Using PET-OMAD-S in UPET 0.3.1, we look for the biaxial strain in the (010) plane at which the volume per atom of Ti2TaNbSi2Ge2 (Pmm2) equals 15.59 Å³ to within 0.02 Å³. Keep in mind that calculations are available only at -1, 0, +1 and +2 %, so the answer has to be one of these settings.

The calculation at 0 % comes out at 15.44 Å³. So far the result is too low. Recall that stretching a crystal usually gives it more volume. Following that, we try +2 % next and obtain 15.70 Å³.

A straight line through the last two runs reaches the target at about +1.2 %. The nearest available setting is +1 %, which gives 15.58 Å³. That is close enough to the target of 15.59 Å³, and the search ends after three runs.

Below, the runs described above are listed in the order in which they were carried out.

```json
[
  {"strain (%)": 0, "volume per atom (Å³)": 15.44},
  {"strain (%)": 2, "volume per atom (Å³)": 15.70},
  {"strain (%)": 1, "volume per atom (Å³)": 15.58}
]
```